The question here is which of 10 crystals that contain indium has a band gap of 1.8 eV, within 0.1 eV. The band gap is calculated with LAK in VASP 6.6.1, one candidate at a time. Before these calculations, all structures were relaxed with PBEsol.

The mean atomic mass of each candidate is already known and is listed below.

```
candidate,mean atomic mass (u)
Ga5InSb5P (Pmm2),92
InAs (wurtzite),95
Sr2InTlHg4 (R-3m),162
Al3InAs2P2 (Pmm2),51
AlInP2 (Pmc2_1),51
Y2InPdGe4 (P4/mmm),86
InSe (Pnnm),97
InNi2AgBi (P3m1),110
Ga2InAs3 (I-4m2),80
CsInO2 (P6_3/mmc),70
```

Earlier results for crystals that contain indium show that those with a higher mean atomic mass mostly have a smaller band gap. This guides the choice of the next candidate.

1. For Y2InPdGe4, the first candidate, the result is 0.0 eV.
2. Being below the target, this points to a lower mean atomic mass, so we try Al3InAs2P2 at 51 u. It yields 1.8 eV.

This crystal is the one we were looking for, found after two runs.